Strain along [100] under uniaxial stress and the volume per atom of CsRbIBr (P4/mmm)

At which strain along [100] under uniaxial stress does the volume per atom of CsRbIBr (P4/mmm) reach 48.567 Å³, within 0.020 Å³? Calculations with PBEsol in VASP answer this. The calculations can be done at -3, -2, -1 and 0 % only.

First, a run at 0 %. It gives 48.844 Å³. A value that is too high calls for a change of setting. Since stretching a crystal usually gives it more volume, the change went toward -1 %. This gave 48.708 Å³.

A straight line through the last two runs reaches the target at about -2.0 %. The nearest available setting is -2 %. It gives 48.562 Å³. This is within the tolerance, and the search ends.